## Selection among crystals that contain aluminium of a crystal with a prescribed effective hole mass

The following question is considered: which of 14 crystals that contain aluminium has an effective hole mass of 0.708 mₑ, within 0.030 mₑ? The effective hole mass is obtained with PBE in VASP, one candidate after another. For each candidate, the band gap has already been calculated. The values are given below.

<table>
<tr><th>candidate</th><th>band gap (eV)</th></tr>
<tr><td>AlInS3 (R32)</td><td>1.29</td></tr>
<tr><td>Sc8AlGaN10 (P-1)</td><td>0.35</td></tr>
<tr><td>Al3In2As4P (Cm)</td><td>0.83</td></tr>
<tr><td>YAl5N6 (P3m1)</td><td>2.55</td></tr>
<tr><td>AlBiO3 (C2/m)</td><td>1.44</td></tr>
<tr><td>Y2Sc3Al2N7 (Imm2)</td><td>0.45</td></tr>
<tr><td>GaAlSb2 (Pmn2_1)</td><td>0.44</td></tr>
<tr><td>Al7Sb3As3P (P1)</td><td>1.29</td></tr>
<tr><td>Al6P5N (P31m)</td><td>1.54</td></tr>
<tr><td>Al7Sb5As2 (R3m)</td><td>0.34</td></tr>
<tr><td>ScAl2In2N5 (C2/m)</td><td>1.77</td></tr>
<tr><td>Sc2AlGaN4 (P2/m)</td><td>1.12</td></tr>
<tr><td>Al2GaIn5P8 (Amm2)</td><td>1.04</td></tr>
<tr><td>Al2BAs2P (Imm2)</td><td>0.56</td></tr>
</table>

Earlier results for crystals that contain aluminium show that those with a larger band gap mostly have a larger effective hole mass. This is used to guide the choice of candidates.

As the first candidate, Al2BAs2P is taken. Its effective hole mass comes out as 0.254 mₑ.

This result is too low, so a crystal with a larger band gap is taken next: ScAl2In2N5, with a band gap of 1.77 eV. It gives 0.703 mₑ.

With this, the crystal that was sought has been found.